## Finding the share of S replaced by Te at which GeSnS4 (I-4) has the desired mean nearest-neighbour distance

At what share of S replaced by Te does the mean nearest-neighbour distance of GeSnS4 (I-4) reach 2.249 Å, within 0.020 Å? This is determined by calculations with PBEsol in GPAW 26.7.0. Only the settings 0, 25, 50, 75 and 100 % are available for runs.

The first run, at 75 %, gives 2.472 Å.

This is too high. One run does not show which direction to take, so a second run is made at 25 %. It gives 2.327 Å.

Moving in the same direction, the next run is made at 0 %, since the last step fell short. The result is 2.262 Å.

This is within the tolerance, and the search ends here.